This section determines the pressure that brings the lattice parameter c of FeSe2 (Pnnm) to 3.5508 Å within 0.0030 Å. The calculations use r2SCAN in GPAW 26.7.0. We can run the calculation only at 0, 2, 4 and 6 GPa.

The search opens with a run at 0 GPa. It yields 3.5866 Å. The value so far is too high. Since pressure usually shortens the lattice parameters, the next run moves to 4 GPa, which gives 3.5497 Å. This meets the target 3.5508 Å within the tolerance and ends the search after two runs. Interpolation places the setting for exactly 3.5508 Å at about 3.88 GPa.